**Setting the density of ZnCd3S4 (P3m1) by varying the biaxial strain in the (0001) plane**

We determine the biaxial strain in the (0001) plane at which ZnCd3S4 (P3m1) has a density of 4.60 g/cm³. The tolerance is 0.01 g/cm³. Calculations use PET-OMAD-S as implemented in UPET. Calculations are available only at -2.4, -1.2, 0, +1.2 and +2.4 %.

The first run, at 0 %, gives 4.72 g/cm³.

The result to date is too high. The next step follows from the fact that stretching a crystal usually lowers its density. Setting +2.4 % gives 4.60 g/cm³.

This is within the tolerance, so no further run is needed.